Question: at which strain along [111] under uniaxial stress does the minimum direct gap of BAs (zinc blende) reach 2.33 eV, within 0.05 eV? We answer this with PBEsol calculations in VASP. Only the settings 0, +1.5, +3 and +4.5 % are available for runs.

We start at 0 %. The result is 3.24 eV. The opening run used one end of the settings. Its value is above what we want. Only the settings on one side can help now. With +3 %, the result is 2.67 eV.

The last two runs suggest, by a straight line, a setting of about +4.8 %. The closest we can use is +4.5 %. It gives 2.33 eV. The result falls within the tolerance. The search is done, with three runs in total.

The table below lists every run described above, in the order it was made.

| strain (%) | minimum direct gap (eV) |
|---|---|
| 0 | 3.24 |
| 3 | 2.67 |
| 4.5 | 2.33 |